## Screening crystals of space group Cm for density of states near the Fermi level

Which of 12 crystals of space group Cm has a density of states near the Fermi level of 0.542 states/eV per atom, within 0.010 states/eV per atom? Candidates are calculated one after another with rev-vdW-DF2 in CP2K 2026.2.

Each candidate's volume per atom, taken from earlier calculations, is shown in the following table.

| candidate | volume per atom (Å³) |
|---|---|
| NbWSe2S2 | 19.98 |
| TaNbMo3 | 16.42 |
| NbMoS4 | 18.57 |
| ReMoSe2S2 | 19.11 |
| NbWAsP3 | 16.11 |
| NbW2CN2 | 10.46 |
| NbMoSe2S2 | 19.97 |
| NbWTe2S2 | 22.37 |
| NbWTe4 | 26.90 |
| NbW2Si5Sn | 15.21 |
| TaNbW2Si5 | 15.05 |
| NbPdW2Si5 | 14.48 |

The choice is guided by earlier results for crystals of space group Cm: those with a larger volume per atom mostly have a higher density of states near the Fermi level. NbMoS4 comes first. Its density of states near the Fermi level is 0.506 states/eV per atom. Since the result falls short of the target, NbMoSe2S2 follows, its volume per atom being larger at 19.97 Å³. The result is 0.547 states/eV per atom. With this result, the crystal sought has been found, and the search stops after two runs.